# Search over strain along [0001] under uniaxial stress for a target band gap of MgCd5Te3Se3 (P3m1)

The question addressed was at what strain along [0001] under uniaxial stress the band gap of MgCd5Te3Se3 (P3m1) would be 0.325 eV, with a tolerance of 0.005 eV. It was answered by a series of PBEsol calculations in GPAW 26.7.0. Runs were possible only at the following settings: -1, -0.5, 0, +0.5 and +1 %.

The search began at 0 %, where the result was 0.301 eV. This was lower than the target. A single result did not show in which direction to move, so the calculation was repeated at -1 %, which gave 0.347 eV. A linear estimate put the target at approximately -0.52 %. The closest setting that could be used was -0.5 %, where the result was 0.326 eV. This value satisfied the tolerance set for the target, and the search finished after three runs in total.